It was to be determined which of 11 crystals of space group R-3c has a band gap of 4.354 eV within 0.200 eV. Candidates were calculated one after the other using the unnamed code at the r2SCAN level. The table below gives the mean nearest-neighbour distance of each candidate, as obtained in earlier calculations.

| candidate | mean nearest-neighbour distance (Å) |
|---|---|
| Al2S3 | 2.376 |
| Zr3N | 2.265 |
| Ag2Br3 | 2.773 |
| CdCO3 | 1.489 |
| K2Br3 | 3.228 |
| Na2Br3 | 2.934 |
| ZnCO3 | 1.449 |
| ScAlO3 | 1.911 |
| Cs6Br3ClO | 3.152 |
| MnCO3 | 1.466 |
| SrSnO3 | 2.148 |

For crystals of space group R-3c, it was found earlier that the band gap is mostly smaller where the mean nearest-neighbour distance is larger. This trend is used in selecting candidates.

1. For Na2Br3, calculated first, the result was 0.000 eV.
2. A result below the target was obtained, so ZnCO3 was selected, having a smaller mean nearest-neighbour distance of 1.449 Å. The calculation gave 4.407 eV.

This crystal is therefore the one that was sought, and the search is ended.